I looked for one of 11 crystals that contain sulfur with a shear modulus of 66.06 GPa within 2.00 GPa, calculating the candidates one by one with PET-MAD-S 1.6 in UPET 0.3.1. Earlier calculations already give us the volume per atom for every candidate, listed here:

```
candidate       structure  volume per atom (Å³)
B2TeS2             I4_1md                  17.0
Zn2BeSeS2            P3m1                  18.9
Mg3Zn6Cd3Se4S8         Cm                  22.8
SO3                  R-3c                   7.6
Zn2CdHg2S5           Imm2                  23.1
Mg6TeSe3S2           P3m1                  26.2
GaInS2             P4/mmm                  20.2
Cd6Te2Se3S           C2/m                  24.4
ZnHgS2               P3m1                  22.7
Zr4Te3SeS4            R3m                  27.9
LiScS2              P-6m2                  20.9
```

Within crystals that contain sulfur, earlier results point to a lower shear modulus for those with a larger volume per atom in most cases, so I used that as a guide.

1. Zr4Te3SeS4 was calculated first and gave a shear modulus of 22.35 GPa.
2. That is too low, so the next candidate had a smaller volume per atom: Zn2CdHg2S5, at 23.1 Å³. It gave 19.97 GPa.
3. So Zn2CdHg2S5 broke the rule of thumb by moving away from the target, and the volume per atom isn't all that matters. The search carries on from here. Since the result is below the target, I picked Zn2BeSeS2, whose volume per atom is smaller, at 18.9 Å³. It came out at 38.42 GPa.
4. With the result too low, I turned to B2TeS2, which has a smaller volume per atom (17.0 Å³), and obtained 64.88 GPa.

This crystal fits the target, so no further candidates needed checking.